# Finding the isotropic strain that gives Be (hcp) the volume per atom I want

To find the isotropic strain at which Be (hcp) has a volume per atom of 8.66 Å³ (within 0.03 Å³), I ran a series of PBE calculations with the unnamed plane-wave code. We can run the calculation at -5.21, -0.57, 0, +2.77 and +3.04 % and at no other setting.

A first calculation at 0 % comes out at 7.91 Å³.
At this point the result is too low. We know that a stretched lattice has more volume per atom, so the search moves to +2.77 %, and that run gives 8.58 Å³.
Following a linear estimate based on the last two runs, the target lies near +3.10 %. The nearest available choice, +3.04 %, gives 8.65 Å³.
That is within the tolerance of the target, so the search stops here.